We search 14 crystals that contain tin for a maximum zone-centre phonon frequency without LO shift of 671 cm⁻¹, within 20 cm⁻¹. The calculations use PBEsol in VASP 6.6.1. One candidate is done at a time.

The table lists the bulk modulus of each candidate. The values come from earlier calculations.

| candidate | structure | bulk modulus (GPa) |
|---|---|---|
| Si5Sn | I-4m2 | 81.4 |
| Si2SnN4 | P2_1/m | 194.1 |
| Al3Sn | P6_3/mmc | 66.9 |
| SnSiO4 | Pnc2 | 217.7 |
| CoCuSn2 | P-3m1 | 115.9 |
| Si5Sn | Imm2 | 81.6 |
| InNiSn | half-Heusler | 93.7 |
| Sc3SnC | Pm-3m | 109.3 |
| Sn3N4 | Fd-3m | 176.7 |
| PtSn3S8 | R-3m | 42.6 |
| Ba2SnS3 | P-3m1 | 50.9 |
| Ba2TiSnO6 | P4/mmm | 164.3 |
| MgSnN2 | R3m | 122.4 |
| Hf3Sn3N8 | R3 | 112.3 |

In crystals that contain tin, the maximum zone-centre phonon frequency without LO shift is mostly higher where the bulk modulus is higher. Earlier results show this, and we use it to choose. For Al3Sn, the first candidate, the calculation gives 240 cm⁻¹. The result is below the target. So the next pick is Ba2TiSnO6, with a higher bulk modulus of 164.3 GPa. It gives 674 cm⁻¹. That is close enough to 671 cm⁻¹. This crystal is the answer.